This entry records a search among 10 crystals that contain silver for one with a formation energy of −1.62 eV/atom, to within 0.09 eV/atom. Candidates are calculated one after another using MACE-MPA-0 in MACE. For each candidate, the mean nearest-neighbour distance is available from earlier work and is summarised here.

```
candidate     structure  mean nearest-neighbour distance (Å)
CuAg2Sn            P3m1                               2.7712
AgBS2             I-42d                               2.1057
K3Nb2Ag6PS12       I222                               2.4310
Ga3Ag2            P-3m1                               2.6869
AgIrW2             Pmm2                               2.7529
Zn8AgAu7          Pm-3m                               2.7545
Y2CuAgO4          P-6m2                               2.0453
NdAgO2         I4_1/amd                               2.4099
Al6Cu5Ag           Pmmm                               2.6207
AgI           rock salt                               3.0821
```

Among crystals that contain silver, a larger mean nearest-neighbour distance has in earlier results mostly gone with a higher formation energy, and the selection is made accordingly.

1. The first calculation, for CuAg2Sn, yielded 0.15 eV/atom.
2. The value lies above the target. The next calculation was for Y2CuAgO4, which has a smaller mean nearest-neighbour distance (2.0453 Å), and the result was −2.46 eV/atom.
3. A linear estimate from the last two results placed the target at a mean nearest-neighbour distance of about 2.2789 Å. The nearest candidate left was NdAgO2 (2.4099 Å), which gave −2.19 eV/atom.
4. Too low. Following the rule of thumb, Al6Cu5Ag was chosen next for its larger mean nearest-neighbour distance of 2.6207 Å, and it gave −0.13 eV/atom.
5. Drawing a straight line through the previous two results pointed to a mean nearest-neighbour distance of about 2.4682 Å. Among those left, K3Nb2Ag6PS12 (2.4310 Å) was closest. Its result was −0.63 eV/atom.

After five runs, no crystal meeting the condition has been found. The results and the search rule together place the mean nearest-neighbour distance of the wanted crystal between 2.4099 Å and 2.4310 Å, a range that no remaining candidate occupies. Nearest to the target of −1.62 eV/atom was NdAgO2, with −2.19 eV/atom.